Al2CuAg (R3m): the mean nearest-neighbour distance as a function of the biaxial strain in the (11-20) plane

This search looks for the biaxial strain in the (11-20) plane at which the mean nearest-neighbour distance of Al2CuAg (R3m) equals 2.6992 Å, with a tolerance of 0.0020 Å. The calculations are done with EAM in LAMMPS 22 Jul 2025. Results can be obtained at -2, -1, 0, +1 and +2 %, but not at intermediate settings.

At 0 %, the starting point, the result is 2.7376 Å.

The value so far is too high. Since stretching a crystal usually moves its atoms apart, the next setting is -2 %. It gives 2.7004 Å.

The target was 2.6992 Å. This result is within the tolerance, so no further run is needed.